# The change in volume per atom of HfSn3S8 (P-4m2) as a function of pressure: locating a target value

We look for the pressure that brings the change in volume per atom of HfSn3S8 (P-4m2) to -9.1 %, allowing a tolerance of 0.3 %. The calculations use r2SCAN+D3(BJ) in VASP. Calculations are available only at 1.5, 3, 4.5 and 6 GPa, so the answer has to be one of these settings.

Starting at 4.5 GPa, we find -7.3 %.

We are above the target, but one result is not enough to fix the direction. A run at 6 GPa gives -9.0 %.

Since this is within the tolerance of the target value, the search is complete after two runs.